A scan over the share of Te replaced by Bi to reach a wanted lattice parameter c for InCuTe2 (I-42d)

We want to find the share of Te replaced by Bi that brings the lattice parameter c of InCuTe2 (I-42d) to 12.3858 Å, give or take 0.0020 Å, using PBEsol in the unnamed plane-wave code. Runs can be done at 0, 5, 12.5 and 25 %, but not at any setting in between or beyond.

A first calculation at 5 % yields 12.3926 Å. That is too high, and one run does not show which way to go, so a second run is made at 0 %. It gives 12.3869 Å. That is close enough to the target of 12.3858 Å, so the search ends after two runs.